## Locating the biaxial strain in the (001) plane at which Si6SnC7 (I-4m2) attains a given volume per atom

The aim was to find the biaxial strain in the (001) plane for which Si6SnC7 (I-4m2) has a volume per atom of 11.36 Å³, to a tolerance of 0.03 Å³. Calculations were carried out with PET-OMat-S in UPET. Runs are available at -2, -1, 0, +1 and +2 % and at no other settings.

At 0 %, the initial run gave a value of 11.21 Å³.

The value obtained so far was too low. Since stretching a crystal usually gives it more volume, the next run used +2 %, which gave 11.50 Å³.

A straight line through the last two points reaches the target at about +1.0 %. The nearest available setting is +1 %, which gave 11.36 Å³.

With this value inside the tolerance, the search was concluded.